Among 14 crystals of three elements, one with an isotopically pure lattice thermal conductivity at 300 K of 4.24 W/(m K), within 1.00 W/(m K), was sought. Candidates were calculated one after another with PET-OMAD-S, using UPET. The Debye temperature of each candidate, known from earlier calculations, was as follows.

```
candidate,elastic Debye temperature (K)
ZnCdO2 (P3m1),288.03
MgCdO2 (Pmmn),492.50
Cd5Se4S (R3m),182.51
KLaS2 (R-3m),253.96
NbRhSi (half-Heusler),437.07
AlB3As4 (P-43m),510.50
NaLiTe (P4/nmm),229.61
CdZnS2 (P3m1),269.07
ScInN2 (Pmmn),582.79
Mg3HgS4 (P-4m2),253.19
YTlSe2 (R-3m),203.02
InB3N4 (P-43m),900.99
CaWO4 (I4_1/a),305.35
AlIn4Sb5 (R3m),205.25
```

The search was guided by a trend seen earlier for crystals of three elements: where the Debye temperature was higher, the isotopically pure lattice thermal conductivity at 300 K was mostly higher as well. The calculation for CdZnS2, the starting candidate, gave 7.23 W/(m K). The value lay above the target, so Mg3HgS4, with a lower Debye temperature (253.19 K), followed. It gave 3.44 W/(m K). This crystal matched the target of 4.24 W/(m K), and the search was ended after two runs.